This search uses HSE06 in VASP 6.6.1 to find the thickness of a film with (100) faces at which InCd2CuS4 (I-42m) reaches an electron affinity of 3.738 eV within 0.020 eV. Keep in mind that a different method, r2SCAN, was used to relax the crystal structures before these calculations were done. The calculations can only be run at the following settings: 5.6, 8.5, 11.3 and 14.1 Å.

To start, we try 5.6 Å, which gives 3.512 eV. With the starting setting at one extreme and its result too low, the remaining options all lay in one direction. Following that direction, 8.5 Å was run next and gave 3.654 eV. The last step went the right way, but not far enough, so we go further, to 11.3 Å. This gives 3.750 eV. This meets the target within the tolerance, and the search stops here. All together, three runs were made.